The question is at which share of Sn replaced by As the lattice parameter a of SnC (Pnnm) reaches 5.729 Å, within 0.007 Å. It is answered by calculations with PBEsol in VASP. At settings other than 0, 6.25, 12.5 and 25 %, no runs could be done.

The first run, at 0 %, gives 5.867 Å. Since the search began at an end of the range and the result there is too high, only one side of the range is left to examine. The calculation at 12.5 % gives 5.848 Å. The direction was correct, the step too small. Continuing to 25 % gives 5.732 Å. This result is close enough to the target of 5.729 Å, so the search stops here, after three runs in total.